We search among 12 crystals that contain germanium for one with a density of 5.632 g/cm³. A difference of 0.100 g/cm³ is allowed. Each candidate is calculated in turn with MACE-MPA-0 in MACE 0.3.16.

For each candidate we already know the mean atomic mass:

```json
[
  {"candidate": "Zr2Ge2SO (P4mm)", "mean atomic mass (u)": 63},
  {"candidate": "TaSiGe (I4mm)", "mean atomic mass (u)": 94},
  {"candidate": "Ti2SiGeO8 (I-4)", "mean atomic mass (u)": 27},
  {"candidate": "Ca3HfGeO7 (I4mm)", "mean atomic mass (u)": 40},
  {"candidate": "SrScFe4Ge4 (C2/m)", "mean atomic mass (u)": 65},
  {"candidate": "GeSnTe2 (Cm)", "mean atomic mass (u)": 112},
  {"candidate": "WGeO5 (Pm)", "mean atomic mass (u)": 48},
  {"candidate": "Cu5Ge2 (R-3m)", "mean atomic mass (u)": 66},
  {"candidate": "ZnGeN2 (R3m)", "mean atomic mass (u)": 42},
  {"candidate": "ZrSi2Ge3 (I-4m2)", "mean atomic mass (u)": 61},
  {"candidate": "Si3Ge4Sn (P3m1)", "mean atomic mass (u)": 62},
  {"candidate": "VSiGe (F222)", "mean atomic mass (u)": 51}
]
```

We choose the next candidate with a rule from earlier results. For crystals that contain germanium, the density is mostly higher when the mean atomic mass is higher.

1. We start with Ca3HfGeO7. The result is 5.146 g/cm³.
2. This is too low. So we pick a crystal with a higher mean atomic mass: WGeO5, with 48 u. It gives 6.659 g/cm³.
3. The straight line through the last two results reaches the target at a mean atomic mass of about 43 u, and ZnGeN2 (42 u) is closest among those left. It gives 5.682 g/cm³.

It is within the tolerance, so the search ends with this crystal.